Ionisation energy screening of films with (100) faces against a target value

The aim is to find which of 12 films with (100) faces has an ionisation energy of 6.25 eV, to within 0.10 eV. The ionisation energy is calculated for one candidate at a time with HSE06 in VASP 6.6.1. Each structure had already been relaxed with r2SCAN, and these calculations were performed on the resulting geometries. Earlier calculations give the following values of band gap for the candidates.

```
candidate        crystal structure    film  band gap (eV)
Sc2GeTe4(100)                I-4m2   5.8 Å            1.4
GaInSb2(100)                Pmn2_1   8.9 Å            1.3
Zn2AgBO4(100)                I-42m   9.5 Å            2.1
LaCuSeO(100)                P4/nmm   6.0 Å            1.9
Ag2HgGeSe4(100)              I-42m   5.9 Å            2.0
TiO2(100)                   rutile   9.2 Å            4.0
CuBiSeO(100)                P4/nmm   9.7 Å            0.7
Al4InSb4P(100)                 I-4   9.6 Å            0.9
Al3Ga2Sb5(100)                Imm2   6.5 Å            0.6
In2AgAsSe2(100)              I-4m2  10.7 Å            0.2
Sc2O3(100)                    C2/m  11.3 Å            5.5
In3SbAs2(100)                I-4m2   4.4 Å            1.8
```

For films with (100) faces, previous results indicate that the ionisation energy is mostly higher where the band gap is larger, and the search makes use of this.

A first calculation, for TiO2(100), returns 8.69 eV. The result lies above the target. The next choice, Sc2GeTe4(100), has a smaller band gap of 1.4 eV and gives 5.26 eV. A straight line through the two most recent results gives an estimated band gap of 2.2 eV for the target. Zn2AgBO4(100), whose band gap of 2.1 eV is the nearest available, gives 7.28 eV. Drawing a straight line through the two latest results gives a band gap of about 1.7 eV. In3SbAs2(100), with 1.8 eV, is the nearest of those remaining and gives 5.22 eV. Since the result is below the target, Ag2HgGeSe4(100) is chosen next for its larger band gap of 2.0 eV. Its result is 6.27 eV. This crystal is therefore the one being looked for.